Using PBEsol in VASP 6.6.1, the pressure was adjusted from run to run to bring the entropy at 298 K of TiAl (P4/mmm) to 22.74 J/(K·mol of atoms), within 0.09 J/(K·mol of atoms). The available settings are limited to 0, 2, 4, 6 and 8 GPa.

At 8 GPa, the starting point, the result is 22.35 J/(K·mol of atoms).

An undershoot at the very first run, which used the outermost setting, leaves a single direction open. Moving one step in that direction, to 6 GPa, gives 22.74 J/(K·mol of atoms).

This is within the tolerance of the target, so the search ends here.